Goal: find which of 10 crystals of space group R3m comes to an effective hole mass of 1.0 mₑ, within 0.1 mₑ. I ran r2SCAN+D3(BJ) in the unnamed plane-wave code, one candidate after another. I collected the minimum direct gap of the candidates from earlier calculations in this table:

| candidate | minimum direct gap (eV) |
|---|---|
| GaInSe2 | 0.91 |
| Zn3GaInO6 | 1.58 |
| ZrHf2TiO8 | 2.43 |
| Lu4TeSeC2 | 0.50 |
| Cs4CdAsP | 1.28 |
| Cd5Te2Se2S | 0.46 |
| BiSbTe2S | 0.35 |
| In2AsP | 0.52 |
| ZnAl3GaCdO8 | 3.59 |
| GaInTeSe | 0.96 |

I chose the next candidate using a trend from earlier results for crystals of space group R3m: where the minimum direct gap is larger, the effective hole mass is mostly larger as well. First candidate: GaInTeSe, with 0.2 mₑ. That is too low, so next is a crystal with a larger minimum direct gap: ZrHf2TiO8, with 2.43 eV. It gives 0.7 mₑ. By a straight line through the two latest results, the target lies near a minimum direct gap of 3.31 eV. So next is ZnAl3GaCdO8, at 3.59 eV: 1.1 mₑ. That matches the target of 1.0 mₑ within the tolerance, so this crystal is the one, found after three runs.